**Adjusting strain along the line at right angles to a shortest lattice vector under uniaxial stress to reach a chosen electron affinity in As2S3 (single layer)**

Task: find the strain along the line at right angles to a shortest lattice vector under uniaxial stress at which the electron affinity of As2S3 (single layer) reached 3.887 eV, within 0.006 eV. Calculations were run with PBEsol in VASP 6.6.1. The runs were limited to -2, -1, 0, +1 and +2 %. No other settings were possible.

Started at 0 %. Result: 3.837 eV.

Too low. With only one point the direction was not known, so a second run followed at +1 %, giving 3.864 eV.

Fitting a straight line to the last two runs gave about +1.9 %. The closest setting on hand, +2 %, was run next and gave 3.885 eV.

This result was close enough to the target of 3.887 eV, within the tolerance, and the search was finished.